Search among crystals of three elements for a specified formation energy

For 10 crystals of three elements, the task is to find one whose formation energy equals −2.206 eV/atom within 0.070 eV/atom, by calculating the formation energy of single candidates in VASP 6.6.1 with PBE. Earlier calculations provide the mean nearest-neighbour distance for every candidate, as shown below.

| candidate | mean nearest-neighbour distance (Å) |
|---|---|
| Fe2Co2Ni (Imm2) | 2.4943 |
| NiAg2Ru (R3m) | 2.6243 |
| Sn2TeS3 (Ima2) | 2.6613 |
| Nb4C3N (Pm-3m) | 2.2331 |
| MgZn5O6 (P3m1) | 2.0001 |
| Hf2CuPt (P4/mmm) | 2.8339 |
| Sc3InN4 (P4/mmm) | 2.2464 |
| CsW2O6 (Fd-3m) | 2.0976 |
| Al4Sb3As (P-4m2) | 2.6299 |
| CoCu5Sn2 (Pmm2) | 2.6088 |

Earlier results for crystals of three elements show that those with a larger mean nearest-neighbour distance mostly have a higher formation energy. This is used to guide the choice of candidates. Starting with Fe2Co2Ni, a value of 0.009 eV/atom was obtained. To bring the value down, the search moved to a smaller mean nearest-neighbour distance: CsW2O6, with 2.0976 Å, gave −2.171 eV/atom. This is within the tolerance of the target, so this crystal is the one sought, and the search was ended after two runs.